Tuning the mean nearest-neighbour distance of TaWN2 (P-6m2) by biaxial strain in the (0001) plane

Using PBEsol in VASP, I searched for the biaxial strain in the (0001) plane at which TaWN2 (P-6m2) has a mean nearest-neighbour distance of 2.1938 Å, within 0.0010 Å. Only the settings -3.6, -2.4, -1.2 and 0 % are open to calculation here.

I started at -3.6 %, which gives 2.1662 Å. So far the value is too low. Since stretching a crystal usually moves its atoms apart, I moved to -2.4 %, which gives 2.1749 Å. Drawing a straight line through the last two points puts the target at about +0.2 %. At 0 %, the closest available setting, the result is 2.1940 Å. With this result the search is finished, after three runs in total.